Among crystals that contain calcium, a crystal with a given effective hole mass

Which of 9 crystals that contain calcium has an effective hole mass of 0.83 mₑ, within 0.08 mₑ? The effective hole mass is calculated with r2SCAN in the unnamed code for one candidate at a time.

The band gap of each candidate is known from earlier calculations and is listed below.

<table>
<tr><th>candidate</th><th>structure</th><th>band gap (eV)</th></tr>
<tr><td>CaCdC2O6</td><td>R-3</td><td>4.3</td></tr>
<tr><td>Ba2CaTi4PbO12</td><td>Fmm2</td><td>2.7</td></tr>
<tr><td>CaZnC2O6</td><td>R-3</td><td>4.8</td></tr>
<tr><td>BaCaTi2O6</td><td>Pmm2</td><td>2.6</td></tr>
<tr><td>CaZrAl2O6</td><td>R32</td><td>4.2</td></tr>
<tr><td>SrCaF4</td><td>P4/mmm</td><td>7.6</td></tr>
<tr><td>Ca2Ti2SO5</td><td>Fmm2</td><td>2.7</td></tr>
<tr><td>CaF2</td><td>fluorite</td><td>8.0</td></tr>
<tr><td>Ca2Zr2S3O3</td><td>Fmm2</td><td>1.8</td></tr>
</table>

The choice is guided by earlier results for crystals that contain calcium: in these, a larger band gap mostly comes with a larger effective hole mass. The first candidate is BaCaTi2O6, and its effective hole mass comes out as 1.27 mₑ. With the result above the target, Ca2Zr2S3O3 is chosen for its smaller band gap of 1.8 eV. It gives 0.81 mₑ. The crystal thus meets the target within the tolerance, and the search ended.